What biaxial strain in the (010) plane gives W3MoS8 (Pmm2) the mean nearest-neighbour distance we are after

At what biaxial strain in the (010) plane does the mean nearest-neighbour distance of W3MoS8 (Pmm2) reach 2.398 Å, to within 0.001 Å? Calculations with PBE+D3(BJ) in VASP answer the question. The calculations can only be run at a fixed set of settings, however: -1.5, -1, -0.5 and 0 %.

A first calculation at 0 % comes out at 2.404 Å.

So far the value is too high. Since stretching a crystal usually moves its atoms apart, the next setting to try is -1 %, which gives 2.398 Å.

That is within the tolerance, so the search stops here.